The task is to identify which of 11 crystals that contain sodium has a band gap of 4.195 eV, within 0.200 eV. The band gap is calculated for one candidate at a time with PBE in FLEUR. The crystal structures used here had previously been relaxed with PBEsol.

The mean atomic masses of the candidates are known beforehand and are tabulated below.

```
candidate  structure  mean atomic mass (u)
NaAgBr2         R-3m                    73
NaNdMgHg       F-43m                    98
NaAgCl2         R-3m                    50
Na5BrCl4        R-3m                    34
Na2TaNbO6     P4/mmm                    42
NaZnCuTe2      P-4m2                    81
NaLaPd10      P6/mmm                   102
NaAgF2          R-3m                    42
Na2HgO2       I4/mmm                    56
NaAlO2          R-3m                    20
Na3LiCl4       P-43m                    27
```

Previous results for crystals that contain sodium suggest that a higher mean atomic mass is mostly accompanied by a smaller band gap. The next candidate is chosen on this basis. Starting with Na2HgO2, the calculation yields a band gap of 1.839 eV. With the result too low, a candidate with a lower mean atomic mass is selected, namely NaAlO2 at 20 u. It yields 5.030 eV. Drawing a straight line through the two most recent results gives a mean atomic mass of roughly 29 u. Among those left, Na3LiCl4 (27 u) is nearest and yields 5.053 eV. Contrary to the rule of thumb, the result for Na3LiCl4 is further from the target than before. This shows that the mean atomic mass is not all that matters, and the search goes on. To lower the result, the next crystal has a higher mean atomic mass: NaAgF2, at 42 u. Its calculation gives 1.435 eV. Using a linear estimate from the last two results, the target corresponds to a mean atomic mass of about 31 u. Na5BrCl4 is closest with 34 u, and its calculation yields 4.309 eV. This crystal matches the target of 4.195 eV within the tolerance. The search ends after five runs.